The target was a lattice parameter a of 2.952 Å, within 0.007 Å, for AlCuO2 (P6_3/mmc), to be reached by choosing the share of Al replaced by Ga. The calculations were done with r2SCAN in VASP. No runs were possible at settings other than 0, 25, 50, 75 and 100 %.

At 100 %, the first result was 2.973 Å.

Because the first run had already used an extreme setting and its value was too high, the search could only move in one direction. The next run used 50 %, which gave 2.906 Å.

From the last two runs, a linear estimate placed the target near 84 %. The closest setting that could be used was 75 %, where the value was 2.939 Å.

No setting met the target. The target of 2.952 Å lay between the results for the neighbouring settings 75 % and 100 %, but neither result was within the tolerance. The closest was 75 %, with 2.939 Å. A straight line between the two results reaches the target at about 85 %.